### Tuning the volume per atom of HgCdSe2 (Cm) by biaxial strain in the (001) plane

To find the biaxial strain in the (001) plane that gives HgCdSe2 (Cm) a volume per atom of 28.88 Å³ (within 0.03 Å³), we ran a series of r2SCAN calculations in the unnamed plane-wave code. Only the settings -1.5, -0.75, 0, +0.75 and +1.5 % can be used here, so any value in between has to be judged from these runs.

Run 1 is at +0.75 % and yields 29.38 Å³.

The current value is too high, and stretching a crystal usually gives it more volume. This points to -0.75 % as the next setting. The run gives 29.05 Å³.

Fitting a straight line to the last two runs gives about -1.52 %. The nearest available setting, -1.5 %, yields 28.87 Å³.

That meets the target within the tolerance, which ends the search after three runs.

All of the runs discussed so far are summarised below, in the order in which they were performed.

| strain (%) | volume per atom (Å³) |
|---|---|
| 0.75 | 29.38 |
| -0.75 | 29.05 |
| -1.5 | 28.87 |